The mean nearest-neighbour distance of Rb2Sn2H5Br (P4/mmm) depends on the pressure, and PBE runs in GPAW 26.7.0 are used to find where it reaches 2.43 Å, within 0.01 Å. Runs are available only at the following settings: 0, 1, 2, 3 and 4 GPa.

The initial run is made at 0 GPa and gives 2.47 Å. The current value is too high. Since pressure usually brings the atoms closer together, the next run uses 2 GPa, which gives 2.43 Å. The target is met at 2 GPa, with 2.43 Å. This took two runs.